Finding the biaxial strain in the (001) plane at which SrNbO3 (cubic perovskite) reaches a target mean nearest-neighbour distance

Using MACE with MACE-MPA-0, we search for the biaxial strain in the (001) plane that gives SrNbO3 (cubic perovskite) a mean nearest-neighbour distance of 2.196 Å, accepting any result within 0.002 Å of this value. Only the settings -2.25, -1.5, -0.75 and 0 % are admissible in the runs, which means that the search proceeds over these values alone.

The first run, at −2.25 %, gives 2.173 Å. As the current result is too low and stretching a crystal usually moves its atoms apart, the search continues on the side this indicates, with −0.75 %. That run gives 2.197 Å.

The target of 2.196 Å is thus met within the tolerance, which concludes the search. From interpolation between the runs, a value of exactly 2.196 Å corresponds to a setting of about −0.812 %.